Problem: determine the pressure that gives Hg2TeO3 (Pma2) a change in volume per atom of −8.7 % ± 0.3 %. Method: r2SCAN+D3(BJ), as run in VASP 6.6.1. Calculations are available only at the following settings: 0.5, 1, 1.5 and 2 GPa.

Starting at 0.5 GPa, the calculation gives −2.4 %.

An extreme setting was used first, and the value it produced is above the target. Because no setting lies further out, the search proceeds inward to 1 GPa, which gives −4.7 %.

A straight line through the last two runs reaches the target at about 1.87 GPa. The nearest available setting is 2 GPa, which gives −8.8 %.

This meets the target of −8.7 % within the tolerance. The search is complete.